## Searching among crystals that contain selenium for a target mean nearest-neighbour distance

The aim is to find which of 11 crystals that contain selenium has a mean nearest-neighbour distance of 2.4276 Å within 0.0600 Å. Calculations with HSE06+D3 in VASP treat the candidates one after the other. We list the known mean atomic mass of the candidates below.

```
candidate,mean atomic mass (u)
Zr2Sn2SeS7 (P3m1),60.3
SeCO (R3m),35.7
HgSe (Pnma),139.8
Bi4Sb2Te3Se4S2 (P-1),122.8
MgSc2Se4 (R-3m),61.4
H5SeC9ClO (P-1),14.3
WMoSe4 (P-6m2),99.3
Bi2TeSe2 (R-3m),140.7
PH2SeC8F3 (P-1),17.7
Bi2TeSeS (C2/m),131.3
SbAs3Se6 (Pmc2_1),82.0
```

We select candidates using earlier results for crystals that contain selenium, in which a higher mean atomic mass mostly accompanies a larger mean nearest-neighbour distance.

The first candidate is PH2SeC8F3, whose mean nearest-neighbour distance comes out at 1.3466 Å. Since the result is too low, the next candidate has a higher mean atomic mass. WMoSe4 (99.3 u) gives 2.5103 Å. A linear estimate from the last two results places the target near a mean atomic mass of 93.5 u. The nearest remaining candidate, SbAs3Se6 with 82.0 u, yields 2.4550 Å. This crystal fulfils the criterion, which concludes the search.